Task: find the strain along [0001] under uniaxial stress that gave MoN (NiAs type) a density of 9.007 g/cm³, to within 0.009 g/cm³. The calculations were done with PBE in VASP. The available settings were -2.4, -1.2, 0, +1.2 and +2.4 %, and no calculations were made between or beyond them.

The search started with a run at 0 %, which gave 9.057 g/cm³. The result so far was too high. Since stretching a crystal usually lowers its density, the next run used +1.2 %, which gave 9.012 g/cm³. With the result inside the tolerance around the target of 9.007 g/cm³, the search finished after two runs.